Which of 14 films with (110) faces has an ionisation energy of 6.778 eV, within 0.100 eV? We calculate the ionisation energy one candidate at a time with PBEsol in VASP 6.6.1. Below, each candidate is given with its band gap from prior calculations.

| candidate | crystal structure | film | band gap (eV) |
|---|---|---|---|
| Be3Te2Se(110) | – | 12 Å, Se at the surface | 1.560 |
| ZrSnS4(110) | Imma | 5.1 Å | 1.157 |
| V2Zn2O7(110) | C2/m | 15.1 Å | 2.103 |
| MgSe(110) | zinc blende | 16.8 Å | 2.650 |
| K2NaF3(110) | – | 11 Å, Na at the surface | 4.720 |
| SiO2(110) | rutile | 8.9 Å | 3.536 |
| YSc4N5(110) | I4/m | 10.2 Å | 0.458 |
| RbBr(110) | CsCl type | 17.3 Å | 3.715 |
| Ge(110) | diamond | 4.0 Å, H-capped | 1.770 |
| AlP(110) | – | 12 Å, P at the surface | 1.134 |
| MgO(110) | rock salt | 14.9 Å | 2.167 |
| ZnS(110) | zinc blende | 3.8 Å | 2.842 |
| Sc2Si2O7(110) | C2/m | 10.2 Å | 4.198 |
| BeSiAs2(110) | I-42d | 15.1 Å | 0.283 |

The choice of the next candidate follows a trend seen in earlier results for films with (110) faces: a larger band gap mostly accompanies a higher ionisation energy.

The search begins with Ge(110). Its calculated ionisation energy is 4.886 eV. The value is too low. Next comes Sc2Si2O7(110), with a larger band gap of 4.198 eV, giving 7.237 eV. The last two results, joined by a straight line, point to a band gap of roughly 3.724 eV. RbBr(110), with 3.715 eV, is nearest among those left and returns 5.260 eV. No remaining candidate has a band gap in the expected range of 3.715 eV to 4.198 eV, a range that follows from the results and the search rule together. The search therefore stops after three runs. The closest result is 7.237 eV, for Sc2Si2O7(110).